**Searching crystals of three elements for a chosen band gap**

Our goal is a band gap of 4.27 eV, within 0.20 eV, among 11 crystals of three elements. We compute the band gap of one candidate after another with RPBE in GPAW 26.7.0. The structures come from an earlier relaxation with PBEsol.

The mean atomic mass is known for all candidates. The table collects it.

```
candidate  structure  mean atomic mass (u)
GaInSb2        P-4m2                   107
AlIn3O6           R3                    47
ZrHfO4          P2_1                    56
CrFeTe2        P-3m1                    91
TiTaS4          Cmmm                    60
Li6SbN         P-6m2                    22
Mg3B2O6         Pnnm                    17
SnPbO3          P4mm                    75
Hf3SnO8        P-4m2                    65
SiGeO4        C222_1                    27
Fe3NiN         Pm-3m                    48
```

Among crystals of three elements, a higher mean atomic mass mostly goes with a smaller band gap, according to earlier results. This guides our next pick. For GaInSb2, our first candidate, the band gap is 0.00 eV. Too low. A lower mean atomic mass should help, so we try Fe3NiN (48 u) and get 0.00 eV. Since the value lies below the target, we move to a lower mean atomic mass and take Mg3B2O6, at 17 u. It yields 5.65 eV. The last two results, on a straight line, place the target at a mean atomic mass near 25 u. SiGeO4 lies closest with 27 u and gives 4.58 eV. Since the value lies above the target, we move to a higher mean atomic mass and take AlIn3O6, at 47 u. It yields 1.91 eV. With a target of 4.27 eV, the results and the search rule bound the mean atomic mass below by 27 u and above by 47 u. No untried candidate lies within these bounds, so the search stops after five runs without a result. The closest result is that of SiGeO4, 4.58 eV.